It is to be determined at which share of Al replaced by Ga a lattice parameter a of 17.2179 Å ± 0.0300 Å is obtained for Al5InAs5P (Cm). GFN1-xTB calculations are run in tblite 0.8.0 for this. Runs can be performed at the following settings only: 0, 40, 60, 80 and 100 %.

The first run is made at 60 %, and 17.4847 Å is obtained. The value is too high. Since the direction is not yet known, 40 % is tried next, and 17.3075 Å is obtained. The direction was right, but the step was too short. A run further on, at 0 %, gives 17.2281 Å. Since the tolerance is satisfied, the search stops at this point, after three runs.